## Which of the crystals of space group I4_1/a has the wanted band gap

Here's a search through 11 crystals of space group I4_1/a for a band gap of 4.43 eV (tolerance 0.20 eV). Each band gap is an r2SCAN calculation in GPAW 26.7.0, done one candidate at a time.

For each candidate, the formation energy is already available from earlier calculations:

| candidate | formation energy (eV/atom) |
|---|---|
| ZrGeO4 | -2.80 |
| SrMoO4 | -2.79 |
| BaMoS4 | -1.22 |
| AuSb4 | 0.18 |
| SrMoS4 | -1.16 |
| BaMoO4 | -2.77 |
| BaMoSe4 | -1.00 |
| SrMoSe4 | -0.93 |
| CaZnF4 | -3.39 |
| ZrHfO4 | -3.75 |
| CaMoO4 | -2.77 |

For crystals of space group I4_1/a, earlier results suggest that those with a higher formation energy mostly have a smaller band gap. That helps narrow down which candidate to try.

1. First up: BaMoS4, with a band gap of 1.27 eV.
2. The value falls short, so the search moves to a lower formation energy. SrMoO4, with -2.79 eV/atom, comes out at 4.07 eV.
3. A straight line through the last two results puts the target at a formation energy of about -2.99 eV/atom. Of the candidates left, ZrGeO4 is closest (-2.80 eV/atom), and it gives 4.55 eV.

This crystal fits 4.43 eV, which means the search is over after three runs.